### Selecting from crystals of space group P4/mmm by maximum zone-centre phonon frequency without LO shift

Task: among 11 crystals of space group P4/mmm, identify one whose maximum zone-centre phonon frequency without LO shift is 674.10 cm⁻¹ to within 20.00 cm⁻¹. The maximum zone-centre phonon frequency without LO shift is obtained with SevenNet-0 calculations in SevenNet 0.13.0, one crystal at a time.

The mean atomic mass, already known for each candidate, is listed below.

| candidate | mean atomic mass (u) |
|---|---|
| CsNdTi2O6 | 46.9 |
| BaNb2PbO6 | 62.6 |
| W3MoO12 | 52.5 |
| InAg2Au | 131.9 |
| Fe3CoNi2 | 57.3 |
| CoCuW2 | 122.5 |
| KLaCd2O4 | 58.4 |
| LaLuSc2O6 | 50.0 |
| TiRuBi2O6 | 66.3 |
| LaScAl2O6 | 33.4 |
| Ba3Hf2TaO9 | 72.9 |

Earlier results for crystals of space group P4/mmm show that those with a higher mean atomic mass mostly have a lower maximum zone-centre phonon frequency without LO shift. This guides the choice.

The calculation for W3MoO12, taken first, gives 952.75 cm⁻¹.

Above target, so the next candidate has a higher mean atomic mass. This is Ba3Hf2TaO9, at 72.9 u, giving 595.79 cm⁻¹.

The linear estimate for the mean atomic mass is about 68.4 u. The nearest candidate left is TiRuBi2O6 (66.3 u), giving 673.76 cm⁻¹.

We have found the crystal matching 674.10 cm⁻¹, after three runs.